### Pressure needed for a target lattice parameter a in La2NiSiO6 (P4/mmm)

The question is which pressure brings the lattice parameter a of La2NiSiO6 (P4/mmm) to 3.8188 Å, within 0.0030 Å. It is answered with MACE-MPA-0 in MACE 0.3.16. The data set covers 0, 3, 6 and 9 GPa and no other settings.

At 0 GPa, the first run gives 3.8399 Å. The value so far is too high. Since pressure usually shortens the lattice parameters, the next run uses 3 GPa. It gives 3.8197 Å. This is within the tolerance. The search ends here.